GeSnTeSe (R3m): adjusting the biaxial strain in the (0001) plane to match a given mean nearest-neighbour distance

In this exercise we ask at which biaxial strain in the (0001) plane the mean nearest-neighbour distance of GeSnTeSe (R3m) reaches 2.89 Å, within 0.01 Å. We answer it with PBEsol calculations in Quantum ESPRESSO 7.5. For this exercise, a calculation can be done at -3, -1.5, 0, +1.5 and +3 %, but not in between or beyond these values.

Our first try is at -1.5 %, and it comes out at 2.83 Å. The value so far is too low. Since stretching a crystal usually moves its atoms apart, the next setting should be +1.5 %. It gives 2.87 Å.

A linear estimate from the last two runs puts the target at roughly +3.0 %. The nearest setting we can use is +3 %, which gives 2.89 Å. This is within the tolerance, so the search ends here.